**Finding a crystal with a given change in volume per atom among point defects in crystals that contain carbon**

The question was which of 8 point defects in crystals that contain carbon reaches a change in volume per atom of 5.960 % within 0.100 %, and we answered it by calculating one candidate at a time with SevenNet-l3i5 in SevenNet. Earlier calculations provide the distance to the site's neighbours for the candidates, as summarised in the table.

| candidate | crystal structure | defect | mean distance to neighbours (Å) |
|---|---|---|---|
| Ca2SiCO6 | R32 | Lu-doped, cell of 40 atoms | 2.251 |
| Ta2Nb2C3 | R3m | Hf-doped, cell of 28 atoms | 2.243 |
| YTaC2 | R-3m | B-doped, cell of 28 atoms | 2.419 |
| VInC2 | P3m1 | 6.25% N | 1.877 |
| Si5C | P3m1 | Co-doped, cell of 24 atoms | 2.172 |
| TaSi2SnC2 | Imm2 | 10% N | 1.899 |
| Al2Fe6C | P4/mmm | Mn-doped, cell of 36 atoms | 1.910 |
| NaC | I4_1/acd | 12.5% Sr | 2.760 |

In earlier results for point defects in crystals that contain carbon, the change in volume per atom was mostly larger where the distance to the site's neighbours was larger. The search uses this as a guide.

For VInC2 with 6.25% N, the first candidate, the change in volume per atom is −0.451 %.

Too low, so a larger distance to the site's neighbours was needed next. NaC with 12.5% Sr, with a distance to the site's neighbours of 2.760 Å, yields 5.894 %.

The search ends with NaC with 12.5% Sr, whose value of 5.894 % meets the target after two runs.